Adjusting share of Si replaced by Sn to reach a target mean nearest-neighbour distance in ZrSi3O8 (Fmm2)

Goal: find the share of Si replaced by Sn at which the mean nearest-neighbour distance of ZrSi3O8 (Fmm2) equals 1.8130 Å to within 0.0100 Å. Method: PBE calculations in VASP 6.6.1. Runs can be done at 0, 33.3, 66.7 and 100 %, and at no other setting.

We start at 100 %. The result is 1.9430 Å. The result of the first run, made at the edge of the range of settings, was above the target. This leaves settings on one side only. Of these, 33.3 % is run next, with the result 1.7075 Å.

A linear estimate from the last two runs puts the target near 63 %. We use the closest available setting, 66.7 %. It gives 1.8113 Å. This is within the tolerance, so the search ends.